# On the biaxial strain in the (010) plane required for a given density of HfNbCo4Si4 (Cmmm)

The question considered here is which biaxial strain in the (010) plane gives HfNbCo4Si4 (Cmmm) a density of 7.787 g/cm³, to within 0.009 g/cm³. It is answered with MACE-MPA-0 calculations carried out in MACE. The set of settings at which calculations were possible is limited to 0, +0.8, +1.6 and +2.4 %.

A first run is made at 0 %, giving 7.908 g/cm³. The search has so far produced a value that is too high. As stretching a crystal usually lowers its density, the next run is made at +0.8 %, which returns 7.849 g/cm³.

On a linear estimate from the last two points, the target should be reached at roughly +1.64 %. At +1.6 %, the nearest setting available, the calculation gives 7.791 g/cm³. The result is therefore within the tolerance, and the search concludes.